Which of 9 films that contain mercury has an ionisation energy of 6.428 eV, within 0.040 eV? Each candidate is calculated in turn. The calculations use HSE06@PBE in GPAW 26.7.0. The structures used here come from an earlier relaxation with r2SCAN.

Earlier calculations give the band gap of each candidate. The table lists them.

| candidate | crystal structure | film | band gap (eV) |
|---|---|---|---|
| Mg2Cd2HgTeSe4(100) | C2 | 4.8 Å | 2.100 |
| CdHgS2(100) | Pca2_1 | 10.8 Å | 1.921 |
| MgHgTe2(11-20) | R3m | 6.9 Å | 1.980 |
| MgHgSe2(11-20) | R3m | 4.3 Å | 2.788 |
| Mg3HgSe2S2(11-20) | P3m1 | 8.3 Å | 2.951 |
| MgHg2S3(11-20) | P3m1 | 4.1 Å | 2.753 |
| KHgSe(001) | C2/m | 21.7 Å | 1.337 |
| HgPbS2(11-20) | R3m | 6.1 Å | 2.118 |
| HgSe(10-10) | P3_121 | 6.2 Å | 1.710 |

Among films that contain mercury, a larger band gap mostly goes with a higher ionisation energy. Earlier results show this. The choice of candidate follows from it.

1. A first calculation for HgSe(10-10) gives 6.010 eV.
2. The result is too low. Next comes CdHgS2(100), with a larger band gap of 1.921 eV. Its value is 6.410 eV.

With 6.410 eV, CdHgS2(100) is close enough to 6.428 eV. The search ends here.